We look for the biaxial strain in the (100) plane that gives Al2SiO5 (Pnma) a strain normal to the plane of 2.981 %, within 0.300 %, using PBEsol calculations in VASP 6.6.1. You may choose from -3, -1.5, +1.5 and +3 %, and no other settings are possible.

Starting at +3 %, the result is −3.080 %. So far the result is too low, and it is known that a crystal that is stretched in a plane usually gets thinner across it. The search therefore continues with −1.5 % and obtains 1.566 %.

Taking a straight line through the last two points, the target falls at about −2.9 %. Running at the nearest setting, −3 %, gives 3.188 %. Since this is within the tolerance, no further runs are needed. In total the search took three runs.

In the table that follows, the runs described above are given in the same order as they were run.

```
strain (%)	normal strain (%)
3	-3.080
-1.5	1.566
-3	3.188
```